# Search over pressure for the target minimum direct gap of BaBr2 (Pnma)

This entry tracks a search for the pressure that brings the minimum direct gap of BaBr2 (Pnma) to 4.971 eV, within 0.020 eV, using HSE06@PBE calculations in GPAW 26.7.0. Structures were relaxed with PBEsol first, and the properties were then calculated on those fixed structures with a different method. Bear in mind that we can only look at 0, 2, 4 and 8 GPa, since those are the settings for which runs can be done here.

At 2 GPa, the starting point, the result is 5.162 eV. That is too high, and one run alone does not show which way to move, so a second run was made at 8 GPa. It gives 4.967 eV. That is close enough to the target of 4.971 eV, and the search ends.